Our goal is a crystal with a mean nearest-neighbour distance of 2.4370 Å, within 0.0400 Å, chosen from 12 crystals that contain magnesium. The calculations use MACE-MPA-0 in MACE 0.3.16, and we run them for one candidate at a time. We already know the mean atomic mass of every candidate. It is shown in the table below.

```
candidate         structure  mean atomic mass (u)
Li4MgCdO4              C2/m                 22.85
Mg2Ge2Te3Se2S            Cm                 76.67
Mg2Pb          antifluorite                 85.27
Mg6Te5Se               Cmmm                 71.90
CaMgCuO3               Imm2                 29.32
Y4MgZnS8              F-43m                 50.13
Mg2Cd2SO3            P4/mmm                 44.19
MgAl2Cu                Cmcm                 35.45
MgTiN2                I-42d                 25.05
Mg3Ni3As4             P-43m                 54.87
MgSiO3                   Cm                 20.08
MgZn3Sn2O8               Pm                 41.85
```

Let us use what is already known about crystals that contain magnesium. For these crystals, earlier results show that a higher mean atomic mass mostly comes with a larger mean nearest-neighbour distance, and this helps us decide which candidate to try.

1. We begin the search with MgSiO3. The result is 1.7574 Å.
2. Too low, so next comes Mg3Ni3As4 with a higher mean atomic mass of 54.87 u, giving 2.4620 Å.

This lies close enough to 2.4370 Å, so the search ends with this crystal after two runs.